The aim here is to find the biaxial strain in the (001) plane that gives Ti3AlN (Pm-3m) a volume per atom of 13.621 Å³, within 0.010 Å³. All runs use PBEsol, in VASP 6.6.1. Runs are available only at -0.75, 0, +0.75 and +1.5 %.

The search starts at 0 %. This gives 13.654 Å³. The next run uses -0.75 % and gives 13.592 Å³. This choice follows from the last result, which was too high, and from the fact that stretching a crystal usually gives it more volume. Between -0.75 % and 0 % there is no further setting. The target of 13.621 Å³ falls between their results, but neither lies within the tolerance. So the search stops here. The closer one is -0.75 %, giving 13.592 Å³. A linear estimate places the target at about -0.40 %.